The goal is the biaxial strain in the (111) plane that brings the volume per atom of Cs2PtI6 (Fm-3m) to 44.103 Å³, with a tolerance of 0.070 Å³. The runs use r2SCAN in GPAW. For this question, the workflow performs runs at -0.75, 0, +0.75 and +1.5 % and at no intermediate setting.

The search begins at 0 %, with a result of 43.120 Å³. The value so far is too low. Since stretching a crystal usually gives it more volume, the search moves to +0.75 %, which gives 43.596 Å³. A linear estimate from the last two runs puts the target near +1.55 %. We run at +1.5 %, the closest available setting, and obtain 44.074 Å³. That is within the tolerance, which ends the search after three runs.